## A worked search: matching a target ionisation energy among single layers

Here we search 16 single layers for one with an ionisation energy of 4.1 eV, with a tolerance of 0.1 eV. Each step is a PBEsol+D3(BJ) calculation in GPAW 26.7.0 for a single candidate. The structures used here were relaxed beforehand with PBE+D3(BJ), another method.

Before we start, it helps to look at the band gap of each candidate, which is known from earlier calculations.

| candidate | band gap (eV) |
|---|---|
| Li4I2O | 4.482 |
| Bi2Sb2Te3S3 | 0.750 |
| LiBiBr4 | 2.442 |
| TeO2 | 2.482 |
| Cd2HgCl6 | 2.919 |
| MgZnBr4 | 3.447 |
| Bi4Sb2Te9 | 0.873 |
| Bi2Se2S | 0.965 |
| Cd3HgBr3Cl5 | 2.714 |
| MgGeBr6 | 1.490 |
| CaBiS2F | 0.668 |
| Mg2BrCl3 | 5.782 |
| Bi2Sb4Te3Se6 | 0.838 |
| ZnCdCl4 | 4.138 |
| As | 0.257 |
| SbBr3 | 2.419 |

Among single layers, earlier results show that the ionisation energy is mostly higher when the band gap is larger. This guides our choice of candidate.

The first candidate is Li4I2O, and its ionisation energy comes out as 6.0 eV. The result is above the target. Following the rule of thumb, we move to a smaller band gap and choose SbBr3 (2.419 eV), which gives 6.7 eV. For SbBr3 the value went the wrong way, which the rule of thumb did not predict. This shows the band gap is only part of the story, and the search continues. To bring the value down toward the target, we try As, with a smaller band gap of 0.257 eV. The result is 4.1 eV. This is within the tolerance of the target, so this crystal is the one we were looking for.